For CdSe (zinc blende), we search for the isotropic strain that gives a volume per atom of 30.21 Å³ within 0.20 Å³, calculating each setting with PBEsol in the unnamed code. Keep in mind that calculations are available only at -3, -2.5, 0 and +2.5 %, so the answer has to be one of these settings.

We start at 0 % and obtain 28.12 Å³. So far the result is too low. Recall that a stretched lattice has more volume per atom. Following that, we try +2.5 % next and obtain 30.28 Å³. The target is met within the tolerance, and the search is complete. If we interpolate between the runs, we expect precisely 30.21 Å³ at about +2.419 %.